### Finding the strain along [110] under uniaxial stress at which LaTeCl (P4/nmm) has a given minimum direct gap

We want the minimum direct gap of LaTeCl (P4/nmm) to be 0.31 eV, within 0.01 eV. The question is which strain along [110] under uniaxial stress gives this. Calculations with PBEsol in VASP 6.6.1 answer it. The runs can be done at -3.6, -2.4, -1.2 and 0 %. No other settings are possible.

Start with 0 %. The calculation returns 0.44 eV. The first run used a setting at one end of the range, and its value is too high. Only settings on one side remain. The next run uses -1.2 %. It gives 0.42 eV. The value moved toward the target but did not reach it. So we continue to -2.4 %. It gives 0.36 eV. A linear estimate from the last two runs gives about -3.4 %. The nearest available setting is -3.6 %. There we get 0.31 eV. This meets the target of 0.31 eV within the tolerance. The search took four runs.